Which of 12 crystals that contain sulfur has a band gap of 0.71 eV, to within 0.07 eV? Each candidate is calculated in turn with revPBE in VASP 6.6.1. These calculations start from structures that had already been relaxed with PBEsol. Known values of mean atomic mass for the candidates are as follows.

```
candidate          mean atomic mass (u)
CuInS2 (I-42d)                     60.6
Pt2Se3S (Cm)                      109.9
AgBiSeS (P2/m)                    107.0
Cs2LiVS4 (Fddd)                    56.5
CdHgTeS (R3m)                     118.2
LiGaS2 (Pmn2_1)                    35.2
LiGaS2 (R3m)                       35.2
Cu2SeS (P3m1)                      59.5
SnPb2SeS2 (Imm2)                  112.7
Hg2SeS (Pmc2_1)                   128.1
LiNbS2 (P6_3/mmc)                  41.0
LiGaS2 (I-42d)                     35.2
```

For crystals that contain sulfur, previous results suggest that the band gap is mostly smaller when the mean atomic mass is higher, and the candidates are chosen with this in mind. LiGaS2 (R3m) is tried first and gives 0.81 eV. The result exceeds the target, so a crystal with a higher mean atomic mass is needed. LiNbS2, with 41.0 u, gives 0.72 eV. This crystal is therefore the one that was looked for, and no further candidates need checking.